Matching a set minimum direct gap within films with (010) faces

One candidate at a time, calculations with PBEsol in GPAW determine the minimum direct gap until one of 9 films with (010) faces gives 2.040 eV within 0.050 eV. Each candidate already has a calculated mean nearest-neighbour distance from earlier work, listed here:

| candidate | crystal structure | film | mean nearest-neighbour distance (Å) |
|---|---|---|---|
| GeSnO4(010) | P2_1/c | 4.6 Å | 1.88 |
| Mg2SeS(010) | Pmmn | 10.6 Å | 2.60 |
| CdPbO2(010) | P2_1/m | 4.0 Å | 2.03 |
| Al3GaS6(010) | Cm | 7.2 Å | 2.24 |
| BaGa2As2(010) | P2_1/c | 14.8 Å | 2.60 |
| RbBSe3(010) | P2_1/c | 6.1 Å | 2.31 |
| ZrSiN2F2(010) | Fdd2 | 4.9 Å | 1.75 |
| Zn5HgTe6(010) | Cm | 13.0 Å | 2.61 |
| NbVO5(010) | Cm | 7.4 Å | 1.73 |

In earlier results for films with (010) faces, the minimum direct gap is mostly smaller when the mean nearest-neighbour distance is larger. The candidates are chosen with this in mind.

Zn5HgTe6(010) comes first and gives 1.335 eV. That is too low, so the next candidate has a smaller mean nearest-neighbour distance: Al3GaS6(010), with a mean nearest-neighbour distance of 2.24 Å. It gives 1.462 eV. Too low. A candidate with a smaller mean nearest-neighbour distance follows, namely GeSnO4(010) at 1.88 Å, and yields 2.062 eV. The search ends here, after three runs, with this crystal as the answer.